We vary the pressure for TiPbSO2 (Pmm2). The goal is a lattice parameter b of 4.815 Å, within 0.008 Å. The calculations use PBEsol in GPAW 26.7.0. The runs are limited to 0, 3, 6 and 9 GPa.

We start at 6 GPa. The result is 4.767 Å.
The result so far is too low. We know that pressure usually shortens the lattice parameters. So the next run uses 0 GPa. It gives 4.873 Å.
The last two runs give a linear estimate of about 3.3 GPa. The nearest available setting is 3 GPa. There we get 4.819 Å.
The result agrees with 4.815 Å within the tolerance. The search ends after three runs.